Using SIESTA 5.4.2 with WC, we calculate the minimum direct gap of 12 crystals that contain bismuth, one at a time, looking for a value of 2.29 eV within 0.08 eV. Each crystal structure was first relaxed with PBE, and the calculations were then performed on the relaxed structures. The table below lists the mean atomic mass of each candidate, which is already known.

```
candidate	structure	mean atomic mass (u)
BaNaHfBiO6	F-43m	64
ScAlBi2O6	P4/mmm	59
LiHf2BiO6	P4/mmm	67
LaAl2BiO6	R32	50
Al3BiO6	R3	39
LiSn2BiO6	P4/mmm	55
BaNaZrBiO6	F-43m	56
AuSn2BiO6	Pmm2	74
LiTi2BiO6	P4/mmm	41
Ba2Bi2O5	P2_1/c	86
Bi4PClO4	C2/m	97
AlBi3O6	R3	75
```

To guide the choice, we rely on earlier results for crystals that contain bismuth: where the mean atomic mass is higher, the minimum direct gap is mostly smaller.

First, BaNaZrBiO6 is calculated, giving a minimum direct gap of 0.94 eV.

Too low. A lower mean atomic mass should help, so LiTi2BiO6 is next, with a mean atomic mass of 41 u. It gives 2.29 eV.

The target of 2.29 eV is met within the tolerance, so this is the crystal we wanted.